Target: a Debye temperature of 298.36 K, within 20.00 K. Candidates: 11 crystals of space group I4/mmm. I calculate them one by one with PBE, in SIESTA. Known volumes per atom of the candidates, from earlier calculations:

| candidate | volume per atom (Å³) |
|---|---|
| ZrH2 | 9.212 |
| Au | 18.241 |
| TiH2 | 7.184 |
| Mg3Cu2O5 | 9.722 |
| Li2NiH4 | 8.322 |
| Li2PtH4 | 9.625 |
| C | 6.134 |
| BaO2 | 17.249 |
| Sr4Sb2O | 31.114 |
| Li3AuBr4 | 22.858 |
| Sr4As2O | 28.093 |

I rely on a trend seen in earlier results for crystals of space group I4/mmm: a larger volume per atom usually means a lower Debye temperature.

I start with Mg3Cu2O5. Its Debye temperature comes out at 669.34 K.

That is above the target. Next is Au, with a larger volume per atom of 18.241 Å³. Result: 143.33 K.

A straight line through the last two results puts the target at a volume per atom of about 15.730 Å³. Of those left, BaO2 comes nearest, at 17.249 Å³. It gives 317.33 K.

That is the crystal sought. I needed three runs to find it.